# Selecting one of the crystals of three elements by its band gap

The question is which of 10 crystals of three elements has a band gap of 3.92 eV, within 0.10 eV. The band gap was calculated for one candidate at a time, with HSE06@PBE in GPAW 26.7.0. The geometries used here come from an earlier relaxation with PBE+D3(BJ). The candidates and their known mean atomic masses are as follows.

| candidate | structure | mean atomic mass (u) |
|---|---|---|
| AlB2N3 | Amm2 | 15 |
| Sn3Se5S | P3m1 | 87 |
| HfPt2S6 | C2/m | 85 |
| AlAuSe2 | Pmn2_1 | 95 |
| HfSnSe4 | C2/m | 102 |
| MgSn3O4 | Amm2 | 56 |
| Si3As2O9 | P6_3/m | 27 |
| GaTeCl | Pnnm | 78 |
| ZnSnTe2 | R3m | 110 |
| InAuCl4 | C2/m | 76 |

Among crystals of three elements, a higher mean atomic mass has generally gone together with a smaller band gap in earlier results. The selection here is guided accordingly. For the first candidate, HfPt2S6, the band gap comes out as 1.50 eV. The value is too low. Moving to a lower mean atomic mass, the next candidate was MgSn3O4, with 56 u, and it gave 1.46 eV. The rule of thumb failed for MgSn3O4, whose result lies further from the target. Clearly the mean atomic mass is not the only influence. Since the result is below the target, I chose a crystal with a lower mean atomic mass, namely AlB2N3 (15 u), which gave 3.92 eV. That matches the target of 3.92 eV, so this crystal is the one looked for.